# Electron affinity across a set of films with (110) faces

This section looks for an electron affinity of 6.39 eV, to within 0.20 eV, among 12 films with (110) faces. The electron affinity of each candidate is computed separately with PBEsol in GPAW.

The table below lists the mean nearest-neighbour distance of each candidate from earlier calculations.

| candidate | crystal structure | film | mean nearest-neighbour distance (Å) |
|---|---|---|---|
| ZnTe(110) | zinc blende | 17.2 Å | 2.60 |
| MgSe(110) | zinc blende | 8.4 Å | 2.52 |
| Cs2InAgF6(110) | Fm-3m | 9.6 Å | 2.30 |
| ZnSiAs2(110) | I-42d | 5.9 Å | 2.35 |
| SnO2(110) | rutile | 10.1 Å | 2.02 |
| CsRbCl2(110) | P4/mmm | 10.1 Å | 3.30 |
| PbS(110) | rock salt | 8.3 Å | 2.72 |
| AlAs(110) | zinc blende | 6.1 Å | 2.45 |
| CsCl(110) | CsCl type | 17.2 Å | 3.49 |
| GaInTl2Se4(110) | P2/m | 13.6 Å | 2.60 |
| ZnSe2(110) | Pa-3 | 4.4 Å | 2.42 |
| PbTe(110) | rock salt | 9.1 Å | 3.03 |

The choice is guided by earlier results for films with (110) faces, in which a larger mean nearest-neighbour distance mostly coincides with a smaller electron affinity.

The first candidate is Cs2InAgF6(110), with an electron affinity of 3.94 eV. Below the target, the search moves to a smaller mean nearest-neighbour distance and takes SnO2(110) (2.02 Å). This gives 6.52 eV. With a result inside the tolerance, this is the crystal sought, found after two runs.